## Search among crystals that contain tellurium for a target mean nearest-neighbour distance

A crystal with a mean nearest-neighbour distance of 2.5663 Å, to within 0.0100 Å, is to be found among 14 crystals that contain tellurium. Each candidate is calculated in turn with Stillinger-Weber in LAMMPS.

Known values of the mean atomic mass for the candidates are given in the following table.

```
candidate            mean atomic mass (u)
CdTe (P3_121)                         120
ZnCd3HgTe4Se (C222)                   119
Zn5TeSeS3 (P1)                         63
Cd4HgTe3Se2 (Imm2)                    119
ZnHg4Te5 (P1)                         151
Cd3HgTe3S (Cm)                        119
Cd6TeSe2S3 (Cm)                        88
Cd4TeSe2S (P3m1)                       96
Zn5CdTe5Se (P3m1)                      96
ZnHg3Te2S2 (Cm)                       123
Zn3Cd3Te4SeS (Pm)                      96
Zn3CdTe4 (P6_3mc)                     102
Cd2Hg3Te4Se (C2)                      142
Zn6Te4SeS (P3)                         84
```

A trend known from earlier results for crystals that contain tellurium was used: a higher mean atomic mass mostly goes with a larger mean nearest-neighbour distance. The calculation for the first candidate, ZnHg4Te5, yields 2.7361 Å. A crystal with a lower mean atomic mass is required, as the last value is too high. Cd4HgTe3Se2, whose mean atomic mass is 119 u, yields 2.7174 Å. Since the value is too high, a candidate with a lower mean atomic mass is chosen. Cd6TeSe2S3 (88 u) gives 2.5678 Å. The target 2.5663 Å is thereby met, so this crystal was taken as the one looked for.